At which biaxial strain in the (001) plane does the mean nearest-neighbour distance of Ta2NbN3 (Cm) reach 2.14 Å, within 0.01 Å? Calculations with LDA in SIESTA 5.4.2 answer this. Runs can be performed at -2.4, -1.6, -0.8 and 0 % and at no other setting.

A first run at 0 % yields 2.20 Å. The value so far is too high. Since stretching a crystal usually moves its atoms apart, the next setting is -1.6 %, which gives 2.17 Å. The change went the right way but not far enough. At -2.4 %, further on, the result is 2.15 Å. The target 2.14 Å is met within the tolerance, which ends the search after three runs.